The band gap of Al3AsPN (Imm2) as a function of strain along [010] under uniaxial stress

The question for Al3AsPN (Imm2) is which strain along [010] under uniaxial stress puts its band gap at 1.08 eV, allowing 0.01 eV either way. We find out with MVS calculations in VASP. We took the crystal structures as relaxed beforehand with r2SCAN. Only the settings -1, -0.5, 0, +0.5 and +1 % were available for the calculations.

The search begins at 0 %, with a result of 1.23 eV.
Since the value is too high and one run leaves the direction open, we add a run at +0.5 %, giving 1.26 eV.
The last step went the wrong way, so we go to the other side, to -1 %. It gives 1.07 eV.
The result is within the tolerance, so the search is complete after three runs in total.
To hit 1.08 eV exactly, interpolation between the runs suggests about -0.937 %.